Target for Ge6SnC (P3m1): density of 5.73 g/cm³, tolerance 0.01 g/cm³. The setting varied is strain along [0001] under uniaxial stress. Calculations use LDA in CP2K 2026.2. The available settings are 0, +1, +2 and +3 %, and no others can be run.

Starting at +1 %: 5.81 g/cm³. As stretching a crystal usually lowers its density, a value that is too high calls for a step toward +2 %. That run gives 5.77 g/cm³. A straight line through the last two runs reaches the target near +3.0 %. Nearest available setting +3 % gives 5.73 g/cm³. That meets the target of 5.73 g/cm³ within tolerance. Search closed after three runs.